**Search over shear strain between [001] and [110] for a chosen mean nearest-neighbour distance of SrMoO4 (I4_1/a)**

The aim was to find the shear strain between [001] and [110] at which the mean nearest-neighbour distance of SrMoO4 (I4_1/a) reached 1.9138 Å, within 0.0005 Å. Calculations with PBE in the unnamed code were used. Runs were possible only at 0, +1.5, +3 and +4.5 %.

The search started at +1.5 %, which gave 1.9200 Å. Too high, but one point did not fix the direction. A second run at 0 % gave 1.9233 Å. The last two results, joined by a straight line, pointed to about +4.3 %. The nearest setting was +4.5 %, which gave 1.9136 Å. That met the target of 1.9138 Å within the tolerance, which closed the search.